### Search over shear strain between [1-100] and [11-20] for a given band gap of ZnS (P3m1)

The runs below seek the shear strain between [1-100] and [11-20] at which ZnS (P3m1) has a band gap of 3.231 eV, within 0.010 eV. All of them were carried out with GLLB-SC in GPAW. The geometries come from an earlier relaxation with PBE and were kept as they were for the present calculations. Calculations in this data set can be run only at 0, +2.25, +4.5 and +6.75 %, and no intermediate settings are available.

At 0 %, the starting point, the calculation yields 3.484 eV. The search began at one end of the settings, where the result turned out too high. Only one direction was left open after that, and the following run, at +4.5 %, gave 3.324 eV. According to a linear estimate based on the last two runs, the target is reached at about +7.1 %. The nearest available setting is +6.75 %, where the result is 3.232 eV. With this the search was complete, since the result is within the tolerance.